# Finding the pressure that gives NiSi2 (fluorite) a target lattice parameter a

We determine the pressure at which NiSi2 (fluorite) has a lattice parameter a of 5.303 Å. The tolerance is 0.004 Å. Calculations use r2SCAN as implemented in the unnamed code. Calculations are available only at 0, 2, 4, 6 and 8 GPa.

Our first run uses 0 GPa and returns 5.384 Å.

The current result is too high. It is known that pressure usually shortens the lattice parameters. This points to 2 GPa, which yields 5.362 Å.

A linear estimate places the target near 7.4 GPa. The closest available setting is 8 GPa. The run gives 5.305 Å.

This is within the tolerance, so no further run is needed.